Dependence of the band gap of GeSn3Se4 (Pm) on biaxial strain in the (001) plane

Calculations with r2SCAN+rVV10 in VASP are used to find the biaxial strain in the (001) plane at which GeSn3Se4 (Pm) has a band gap of 0.84 eV, within 0.02 eV. Runs are restricted to -1, -0.5, 0, +0.5 and +1 %.

A value of 0.76 eV results from the initial run at 0 %. A second run at -1 % is needed, because the first value is too low and one run gives no direction. It yields 0.61 eV. A linear estimate from the last two runs places the target at about +0.53 %. The run is made at +0.5 %, the nearest available setting, and gives 0.83 eV. The result is close enough to 0.84 eV, so the search is ended. In total, three runs were made.

The runs are summarized in the following table in order of execution.

| strain (%) | band gap (eV) |
|---|---|
| 0 | 0.76 |
| -1 | 0.61 |
| 0.5 | 0.83 |